# Selecting one of the lead-doped crystals by its change in volume per atom

The question here is which of 13 lead-doped crystals has a change in volume per atom of 5.930 %, to within 0.200 %. I calculated the change in volume per atom of the candidates one after another with PBEsol, using VASP 6.6.1.

The distance to the site's neighbours of every candidate is known from earlier calculations and is given in the following table.

```
candidate  crystal structure                      defect  mean distance to neighbours (Å)
ScBiO3                   R3c  Pb-doped, cell of 30 atoms                           2.3326
CaCuP               P6_3/mmc  Pb-doped, cell of 24 atoms                           2.6303
ZrTiN2                  R-3m  Pb-doped, cell of 28 atoms                           2.3992
In3Ni2                 P-3m1  Pb-doped, cell of 30 atoms                           2.9376
Li3Sb               P6_3/mmc  Pb-doped, cell of 24 atoms                           3.1124
ScZnGaO4                 R3m  Pb-doped, cell of 28 atoms                           2.3167
K2AgBiSb2              P-4m2  Pb-doped, cell of 24 atoms                           3.0051
Al3CuAg                 P3m1  Pb-doped, cell of 45 atoms                           3.1149
TiAlNi2              Heusler  Pb-doped, cell of 32 atoms                           2.6719
AlGaCu2O4              P-3m1  Pb-doped, cell of 32 atoms                           2.2139
AlGa4AsP4                R3m  Pb-doped, cell of 30 atoms                           2.6613
AlAg                    P3m1  Pb-doped, cell of 32 atoms                           2.9554
LiMg2                  P-3m1  Pb-doped, cell of 24 atoms                           3.1755
```

Within lead-doped crystals, earlier calculations show that the change in volume per atom mostly moves against the distance to the site's neighbours, such that a larger distance to the site's neighbours means a smaller change in volume per atom. The search followed this trend. The first candidate was Pb-doped ScZnGaO4, for which I obtained a change in volume per atom of 3.153 %. That is too low. Moving to a smaller distance to the site's neighbours, I calculated Pb-doped AlGaCu2O4, whose distance to the site's neighbours is 2.2139 Å, and found 5.987 %. With this result inside the tolerance, I identified this crystal as the one sought.